**Finding a crystal with a set volume per atom among crystals of space group Pnma**

Goal: find among 12 crystals of space group Pnma a crystal whose volume per atom is 22.73 Å³, within 0.60 Å³. Each candidate was calculated separately with PBE+U in VASP. We used the known mean atomic mass of the candidates, listed here.

\begin{tabular}{lr}
\hline
candidate & mean atomic mass (u) \\
\hline
Ba2EuInP3 & 90.6 \\
FePtBO4 & 46.5 \\
MgCoSnO4 & 38.0 \\
LiEuAs & 77.9 \\
NaTiMnO4 & 27.1 \\
LiCrPO4 & 22.0 \\
EuInAu & 154.6 \\
CrPbBO4 & 47.7 \\
ErVO3 & 53.2 \\
Mn2BO3F & 26.8 \\
EuPtSb & 156.3 \\
NaMnPO4 & 24.7 \\
\hline
\end{tabular}

Among crystals of space group Pnma, a higher mean atomic mass had mostly gone with a larger volume per atom in earlier results, and we chose candidates accordingly. For EuPtSb, the first candidate, the result was 24.27 Å³. Since the result was too high, we chose EuInAu, with a lower mean atomic mass (154.6 u). Its result was 26.46 Å³. For EuInAu, the value moved away from the target, which showed that the mean atomic mass was not the only factor. We carried on with the search. Since the result was too high, we chose Ba2EuInP3, with a lower mean atomic mass (90.6 u). Its result was 30.69 Å³. The result for Ba2EuInP3 moved away from the target, against the rule of thumb, so the mean atomic mass was not all that counted. The search went on. Since the result was too high, we chose MgCoSnO4, with a lower mean atomic mass (38.0 u). Its result was 12.15 Å³. A linear estimate gave about 68.0 u for the mean atomic mass. The closest candidate left was LiEuAs, with 77.9 u, and it came out at 22.89 Å³. This crystal met 22.73 Å³, which ended the search after five runs.